Which thickness of a film with (11-20) faces gives NbAlN2 (R-3m) the wanted work function

For NbAlN2 (R-3m), the thickness of a film with (11-20) faces giving a work function of 3.777 eV within 0.020 eV is sought by calculation (r2SCAN, VASP 6.6.1). Only the following settings are open for runs: 4.3, 5.8, 7.2 and 8.7 Å.

The first calculation, at 8.7 Å, yields 3.357 eV. The starting setting was the end of the available range, and its value was too low. The search can move in one direction only. Next: 5.8 Å, giving 3.609 eV.

Same direction, further: run at 4.3 Å, giving 3.777 eV. That meets the target 3.777 eV within tolerance. Search stopped after three runs.